## Which of the point defects in crystals that contain aluminium has the wanted maximum gap near the Fermi level

The task is to pick from 11 point defects in crystals that contain aluminium the one whose maximum gap near the Fermi level is 1.2 eV, to within 0.1 eV. Each candidate in turn is calculated with r2SCAN, using VASP 6.6.1. Each candidate's distance to the site's neighbours, taken from earlier calculations:

| candidate | crystal structure | defect | mean distance to neighbours (Å) |
|---|---|---|---|
| Al2SbP | R3m | Si-doped, cell of 28 atoms | 2.4127 |
| ScAlO3 | R3c | 25% Zr | 2.1796 |
| Al2InN3 | P3m1 | Si-doped, cell of 36 atoms | 1.8055 |
| AlInAs2 | R3m | 7.14% Sn | 2.6883 |
| Al3GaSb3As | R3m | Pb-doped, cell of 32 atoms | 2.9042 |
| Al5GaN6 | P31m | O-doped, cell of 36 atoms | 2.0249 |
| GaAlP2 | R3m | As-doped, cell of 28 atoms | 2.4171 |
| LaScAl2O6 | Imm2 | Sn-doped, cell of 40 atoms | 2.0249 |
| Al3BN4 | P-42m | Si-doped, +2.4% biaxial strain in the (001) plane, cell of 32 atoms | 1.7398 |
| Sc5AlN6 | C2/m | Hf-doped, cell of 24 atoms | 2.1993 |
| AlAgS2 | I-42d | Ti-doped, cell of 32 atoms | 2.3546 |

Among point defects in crystals that contain aluminium, those with a larger distance to the site's neighbours mostly have a smaller maximum gap near the Fermi level, according to earlier results. The search follows this.

ScAlO3 with 25% Zr is tried first. Its maximum gap near the Fermi level is 5.0 eV. We need to come down, so we choose Pb-doped Al3GaSb3As, whose distance to the site's neighbours is larger, at 2.9042 Å. This gives 0.3 eV. A linear estimate from the last two points gives a distance to the site's neighbours of about 2.7654 Å. Of those left, AlInAs2 with 7.14% Sn comes nearest, with 2.6883 Å. It gives 0.7 eV. The last two results, joined by a straight line, point to a distance to the site's neighbours of about 2.4184 Å. Nearest among the remaining crystals is As-doped GaAlP2, with 2.4171 Å. Its result is 0.9 eV. This lies below the target. We move to a smaller distance to the site's neighbours and pick Ti-doped AlAgS2 (2.3546 Å). It gives 1.2 eV. This is the crystal we looked for.